### Screening films that contain magnesium for a chosen value of electron affinity

I want to find which of 12 films that contain magnesium has an electron affinity of 3.152 eV, within 0.040 eV. I calculate the electron affinity one candidate at a time with PBE+D3(BJ) in GPAW 26.7.0. The geometries come from an earlier relaxation with PBEsol.

For reference, here is the band gap of every candidate from earlier calculations.

```
candidate,crystal structure,film,band gap (eV)
MgGeAs2(010),Pna2_1,4.2 Å,1.32
Mg4ZnO5(100),–,"13 Å, Mg at the surface",0.22
MgZnHgTe3(11-20),P3m1,9.0 Å,1.53
MgSe(10-10),wurtzite,18.3 Å,2.62
MgO(10-10),–,"14 Å, Mg at the surface",2.94
MgCdTe2(110),I-42d,11.4 Å,1.94
MgSiO3(100),C2/m,20.7 Å,3.37
MgZnSe2(11-20),R3m,6.1 Å,2.34
Mg4CdO5(10-10),–,"14 Å, Cd at the surface",1.53
Mg3H2I2Cl2(100),–,"7 Å, I at the surface",2.48
Mg2Si(110),antifluorite,4.5 Å,0.52
Mg10Zn3Sn2O15(100),–,"13 Å, Sn at the surface",0.93
```

I rely on a trend seen in earlier results for films that contain magnesium: those with a larger band gap mostly have a smaller electron affinity.

1. My first calculation is for MgCdTe2(110). The result is 3.595 eV.
2. The result is too high. Next is MgO(10-10), whose band gap is larger at 2.94 eV, and it gives 2.479 eV.
3. Drawing a straight line through the two most recent results, the target corresponds to a band gap of roughly 2.34 eV. Of the candidates left, MgZnSe2(11-20) (2.34 eV) is nearest, and its result is 3.481 eV.
4. The last two results define a straight line that reaches the target at a band gap of about 2.54 eV. Of the candidates not yet calculated, Mg3H2I2Cl2(100) (2.48 eV) is closest, and its result is 3.187 eV.

This is the crystal I was looking for.